# Target density among crystals of space group I4/m that contain oxygen

Which of 8 crystals of space group I4/m that contain oxygen has a density of 6.89 g/cm³, within 0.10 g/cm³? Density is calculated for one candidate at a time with PBEsol in VASP 6.6.1. Each candidate is listed with its known mean atomic mass.

```
candidate  mean atomic mass (u)
Sr2ZnWO6                     52
Lu2AlFeO6                    53
Sr2TiSnO6                    44
Sr2NbAlO6                    39
Li4SnO4                      23
Ba2HfPbO6                    76
Sr2ScNbO6                    41
MgMoPb2O6                    63
```

For crystals of space group I4/m that contain oxygen, earlier results indicate that the density is mostly higher where the mean atomic mass is higher. Candidates are selected accordingly. Sr2ScNbO6 is calculated first. Result: 5.25 g/cm³. The result falls short of the target. The next choice, Lu2AlFeO6, has a higher mean atomic mass of 53 u and gives 8.58 g/cm³. Fitting a straight line to the last two points gives a mean atomic mass of about 47 u. Sr2TiSnO6, at 44 u, is the nearest match left. It yields 5.81 g/cm³. A straight line through the last two results puts the target at a mean atomic mass of about 48 u. Of the candidates left, Sr2ZnWO6 comes nearest, at 52 u, and it gives 6.96 g/cm³. The result matches 6.89 g/cm³, so this crystal is the one sought. The search ends after four runs.